The question is at which pressure the mean nearest-neighbour distance of ZrTiN2 (R-3m) reaches 2.1802 Å, within 0.0030 Å. This is answered by calculations with PBE in VASP. The available settings are limited to 0, 5, 10 and 20 GPa.

A first calculation was made at 0 GPa, giving 2.1938 Å. The value so far is too high. Since pressure usually brings the atoms closer together, the next run uses 10 GPa, which gives 2.1654 Å. A linear estimate from the last two runs puts the target at about 4.8 GPa. The closest setting available, 5 GPa, was used and gives 2.1790 Å. That lies within the tolerance, and no further runs were needed.